### Which pressure gives Rh (fcc) the right melting point

The question here is at which pressure the melting point of Rh (fcc) reaches 2466.90 K, within 40.00 K. We'll answer it with r2SCAN calculations in VASP. A machine-learned potential gave a first melting point, which was then corrected to r2SCAN. Keep in mind that the choices are 0, 5, 10 and 15 GPa. We can't do a run at any other setting.

Starting at 15 GPa, we get 2570.22 K. Too high on the first try, and that was at the end of the range, so there is nothing further in that direction. We go to 10 GPa, which comes out at 2346.63 K. We end up between 10 GPa and 15 GPa, two adjacent settings whose results straddle 2466.90 K. Neither is close enough. If we pick the nearer, that's 15 GPa at 2570.22 K, and a straight line between the two results crosses the target at around 12.7 GPa.